Target: a lattice parameter b of 3.03 Å for YSc5N6 (P2/m), give or take 0.01 Å. The setting to find is the share of Sc replaced by Al. Calculations are done with PET-MAD-S 1.6 in UPET. The available settings are 0, 40, 60, 80 and 100 %. There are no runs at any other setting.

At 100 %, the result is 2.97 Å. Too low at an extreme setting means the search can only move one way. The next run uses 60 % and returns 3.09 Å. A linear estimate from the last two runs gives about 80 %. The closest available setting is 80 %, and it gives 3.03 Å. That is close enough to 3.03 Å, within the tolerance, so the search ends after three runs.